Runs with PBEsol in VASP 6.6.1 determine at which pressure the minimum direct gap of AgCl (rock salt) equals 3.388 eV, within 0.020 eV. The available runs cover 0, 2, 4 and 6 GPa and no other settings.

The search begins at 0 GPa, with a result of 3.067 eV.

Because the first run already sits at an extreme setting and its value is too low, the search can only move in one direction. The next run takes 4 GPa and yields 3.279 eV.

A linear estimate from the last two runs puts the target near 6.1 GPa. We run at 6 GPa, the closest available setting, and obtain 3.375 eV.

This value falls within the tolerance, and the search concludes.